We want the biaxial strain in the (001) plane at which the in-plane stress of GeC (zinc blende) comes to -3.7 GPa, give or take 0.7 GPa, and we are finding it with PBEsol in VASP. For now, the set of settings we can run is limited to -2, -1, +1 and +2 %.

The first run, at +2 %, gives 6.7 GPa. So far the result is too high. Since more stretching needs more tensile stress, we moved to +1 % next, and that gave 3.5 GPa. Drawing a straight line through the last two results puts the target near -1.2 %. We ran the closest available setting, -1 %, and got -3.7 GPa. This is close enough to the target of -3.7 GPa, and we stop after three runs.

All runs from this round are collected below, oldest first.

| strain (%) | in-plane stress (GPa) |
|---|---|
| 2 | 6.7 |
| 1 | 3.5 |
| -1 | -3.7 |